### Screening of crystals that contain zirconium for a chosen value of the volume per atom

The aim is to find, among 8 crystals that contain zirconium, one with a volume per atom of 13.47 Å³ to within 0.50 Å³. I compute the volume per atom for one candidate at a time using PBE in VASP. The following table lists the mean atomic mass of all candidates, which is known beforehand.

```
candidate   structure  mean atomic mass (u)
NaZr2            R-3m                  68.5
Ba2ZrO3        P4/mmm                  69.0
Zr4Ag           P-62m                  94.6
BaZr2O5        P4/mmm                  50.0
Zr3TiB4         Im-3m                  45.6
ZrTa3          I4/mmm                 158.5
ZrTi3C4          Pmmm                  35.4
ZrP3       Cu3Au type                  46.0
```

For crystals that contain zirconium, earlier results indicate that the volume per atom is mostly larger where the mean atomic mass is higher. This guides my choice. The first candidate is ZrTi3C4, for which I obtain 10.95 Å³. Too low. A crystal with a higher mean atomic mass comes next, namely BaZr2O5 at 50.0 u, which gives 17.88 Å³. Drawing a straight line through the two most recent results, I place the target at a mean atomic mass of about 40.7 u. Among those left, Zr3TiB4 (45.6 u) lies nearest and gives 13.18 Å³. This crystal is the one sought, as its value is close enough to 13.47 Å³ to meet the tolerance.